Among 10 crystals of four elements, a band gap of 3.617 eV (tolerance 0.100 eV) is sought. Each candidate is calculated in turn with r2SCAN using VASP. The structures used here come from an earlier relaxation with PBEsol. The following table gives the known mean atomic mass of every candidate.

```
candidate	mean atomic mass (u)
HfSiGe2O8 (C2/m)	40
TiAl3CoW (Amm2)	62
Ba2SrPb3O9 (Cmmm)	75
Cr3Ag2TeS6 (P-62m)	58
Al2InB5N8 (I-4m2)	21
Na2NbAsO6 (R32)	31
Hf2TiTaSi4 (Pmmm)	87
AlIn6Sb4P3 (R3m)	93
TiCoCuO4 (Imma)	33
InB2AsP2 (I-4m2)	46
```

The choice follows a trend seen in earlier results for crystals of four elements: where the mean atomic mass is higher, the band gap is mostly smaller.

The search starts with TiCoCuO4, which gives 0.623 eV. The result falls short of the target. Next is a crystal with a lower mean atomic mass, Al2InB5N8 (21 u), which gives 3.587 eV. Al2InB5N8 gives 3.587 eV, which meets the target of 3.617 eV. The search took two runs.